At which biaxial strain in the (0001) plane does the band gap of HgPbTeSe (P6_3mc) come to 0.37 eV, within 0.01 eV? The search answers this with PBE+D3(BJ) calculations in Quantum ESPRESSO. Calculations are available only at 0, +0.8, +1.6 and +2.4 %.

Run 1 is at 0 % and gives 0.50 eV. The first run used an extreme setting. Its value was too high. Only settings on one side remain. The next run uses +1.6 %. It gives 0.42 eV.

The last two runs define a straight line. It meets the target at about +2.60 %. The next run is at +2.4 %, the nearest available setting, and gives 0.37 eV. This value is close enough to the target. The search is complete.

The following table repeats the runs from the text. Their order matches the order in which they were made.

| strain (%) | band gap (eV) |
|---|---|
| 0 | 0.50 |
| 1.6 | 0.42 |
| 2.4 | 0.37 |